The goal is a Young's modulus of 103.05 GPa for ScSb (rock salt), within 0.50 GPa. The setting varied is the pressure. Calculations use PBEsol in VASP. The available settings are limited to 0, 1.5, 3 and 4.5 GPa.

The starting setting is 0 GPa. The calculated value there is 95.73 GPa.

With 3 GPa, the second run gives 103.03 GPa. It is chosen because the first run, made at the end of the range, gave a value that is too low. Only one side of the range was left to search.

This meets the tolerance. The workflow ends the search.